Finding the biaxial strain in the (100) plane at which Ge6SnPb (Pm) reaches a target mean nearest-neighbour distance

We search for the biaxial strain in the (100) plane at which the mean nearest-neighbour distance of Ge6SnPb (Pm) equals 2.5320 Å within 0.0008 Å, using GFN1-xTB in tblite. Runs can only be done at -2, -1, 0, +1 and +2 %. Nothing in between is available.

We start at 0 % and obtain 2.5280 Å.

The value so far is too low. Since stretching a crystal usually moves its atoms apart, the next run moves to +2 %, which gives 2.5324 Å.

This lies within the tolerance, and the search ends.

Interpolation puts the setting for exactly 2.5320 Å at roughly +1.82 %.